The task is to find, among 13 crystals that contain germanium, a crystal whose band gap is 3.614 eV within 0.200 eV. Each candidate is calculated in turn with HSE06@PBE, using GPAW. Before these calculations were made, each structure was relaxed using LDA.

The mean atomic mass of each candidate is already known and is given in the table below.

| candidate | structure | mean atomic mass (u) |
|---|---|---|
| LiGe3P3 | Pmc2_1 | 45.4 |
| Si5GeC6 | P3m1 | 23.8 |
| KGe3P3 | Pmc2_1 | 50.0 |
| Ge2SeS | R3m | 64.1 |
| YNbSiGeS8 | I-4m2 | 44.9 |
| ZrGeO3 | Amm2 | 42.4 |
| TaAlGe2O6 | Fm-3m | 44.9 |
| HfGeSn2N4 | Cm | 68.1 |
| Si2GeO6 | C222 | 25.0 |
| GeS2 | I-42d | 45.6 |
| Mg2GeSnO6 | R3 | 33.6 |
| SiGeSn2N4 | Pmc2_1 | 49.3 |
| HfGe3O8 | C2/m | 43.7 |

In earlier results for crystals that contain germanium, those with a higher mean atomic mass have mostly had a smaller band gap, so we choose candidates with this in mind. Starting with Ge2SeS, the calculation gives 0.262 eV. To bring the value up, we move to ZrGeO3, whose mean atomic mass of 42.4 u is lower. Its result is 3.487 eV. With this result we have found the crystal sought, and the search ends.